# Finding the biaxial strain in the (0001) plane that gives Al2GaN3 (P3m1) a chosen band gap

The task is to find the biaxial strain in the (0001) plane at which the band gap of Al2GaN3 (P3m1) reaches 2.4 eV, within 0.1 eV. We answer this with PBEsol calculations in FLEUR. All structures were first relaxed with PBE and then used as they were. The available settings are 0, +1, +2 and +3 %. Calculations at any other setting cannot be requested.

The first run, at 0 %, gives 2.8 eV. The first run used the setting at one end of the available range, and its result was too high. That leaves only the settings on one side, so the workflow moves on to +2 %, which gives 2.6 eV. We moved in the right direction but are not there yet. Going further, to +3 %, gives 2.4 eV. This meets the target within the tolerance, and the search is complete after three runs.